Screening crystals of three elements for a chosen band gap

This section records a search among 12 crystals of three elements for one with a band gap of 2.39 eV, within 0.08 eV. Each candidate was calculated in turn with MS2 in GPAW 26.7.0. Before the calculations, the crystal structures had been relaxed with HSE06.

The known mean atomic mass of the candidates is as follows.

| candidate | structure | mean atomic mass (u) |
|---|---|---|
| KTaO3 | cubic perovskite | 53.6 |
| KGaO2 | R-3m | 35.2 |
| TiSiO4 | I-4m2 | 23.3 |
| Sc2Sn2O7 | C2/m | 39.9 |
| KTaO3 | Cmmm | 53.6 |
| TiGeO4 | I-4m2 | 30.7 |
| YBiO3 | P3m1 | 69.2 |
| NaAlTe2 | I-42d | 76.3 |
| AlAgSe2 | I-42d | 73.2 |
| LuYN2 | P-3m1 | 73.0 |
| KTaO3 | R-3 | 53.6 |
| GeSnSe4 | I-4 | 84.5 |

I relied on a trend seen in earlier results for crystals of three elements: where the mean atomic mass is higher, the band gap mostly falls.

For the first candidate, TiGeO4, the band gap is 2.95 eV.

Too high, so I looked for a higher mean atomic mass and took Sc2Sn2O7 (39.9 u). The result is 3.33 eV.

The rule of thumb failed for Sc2Sn2O7, whose result moved away from the target. The mean atomic mass is not the only factor, so I went on with the search. Since the result is too high, the next candidate has a higher mean atomic mass. I chose KTaO3 (cubic perovskite) (53.6 u), which gives 2.36 eV.

So this is the crystal that the search was meant to find, reached after three runs.